## Finding the biaxial strain in the (001) plane that gives GeSn3O8 (C2/m) the wanted minimum direct gap

The goal is to find the biaxial strain in the (001) plane at which the minimum direct gap for GeSn3O8 (C2/m) comes to 0.53 eV, within 0.04 eV. I ran PBEsol calculations in Quantum ESPRESSO 7.5 at several settings. Only -3, -1.5, 0, +1.5 and +3 % are available as settings for the runs, so intermediate values can't be checked directly.

At 0 %, the first calculation comes out at 0.86 eV. The value is above the target, but a single run doesn't show the direction. A second run at -3 % gives 1.39 eV.

From the last two runs, a linear estimate gives about +1.9 %. The next run is at +1.5 %, the closest setting available, and it gives 0.69 eV. The linear estimate from the last two runs is about +2.5 %. I used the nearest available setting, +3 %, and got 0.55 eV. That's within the tolerance, so the search is done.